Which pressure gives GeSn (zinc blende) the density we want

Here's the question. At what pressure does the density of GeSn (zinc blende) reach 5.75 g/cm³, within 0.02 g/cm³? We answer it with GFN1-xTB calculations in tblite. The choices are 0, 1, 2 and 4 GPa. Those are the only settings we can run.

We start at 0 GPa. That gives 5.62 g/cm³.
So far the value is too low. We know that pressure raises the density. So the next setting is 2 GPa. It gives 5.78 g/cm³.
The target is caught between 0 GPa and 2 GPa. We go to 1 GPa, between the two, and get 5.70 g/cm³.
So the search ends without a match. The target is 5.75 g/cm³. It sits between 1 GPa and 2 GPa. There is no setting between those two. The best we have is 2 GPa, which gives 5.78 g/cm³. A linear estimate puts the target at about 1.6 GPa.

Let's put all the runs in one table, first to last.

| pressure (GPa) | density (g/cm³) |
|---|---|
| 0 | 5.62 |
| 2 | 5.78 |
| 1 | 5.70 |